The question is at which pressure the volume per atom of TiNbMo4 (P2/m) comes to 15.92 Å³, within 0.02 Å³. It was answered by calculations with r2SCAN using VASP. Only the values 0, 1.5, 3 and 6 GPa can be sampled in the calculations.

A first run was made at 0 GPa and gave 16.03 Å³. Because pressure lowers the volume per atom, a value that is too high indicates on which side the next setting should lie. Accordingly, 1.5 GPa was tried, with a result of 15.92 Å³. This result is within the tolerance, so the search was concluded.